For Si5SnC6 (P3m1), the biaxial strain in the (0001) plane is varied until the calculated band gap equals 1.54 eV within 0.02 eV. All runs use HSE06@PBE in GPAW. The geometries were taken from an earlier relaxation with PBE. Only the following settings can be evaluated: -2.4, -1.6, -0.8 and 0 %.

An initial run is made at −1.6 % and gives 1.44 eV. With the value too low and only one run available, the correct direction is unknown. A run at 0 % gives 1.64 eV. Drawing a straight line through the two most recent results gives an estimate of about −0.80 %. At −0.8 %, the nearest setting available, the value is 1.55 eV. The result is close enough to the target, and the search stops after three runs.

All runs discussed in the preceding text are summarized in the table below, in order of execution.

| strain (%) | band gap (eV) |
|---|---|
| −1.6 | 1.44 |
| 0 | 1.64 |
| −0.8 | 1.55 |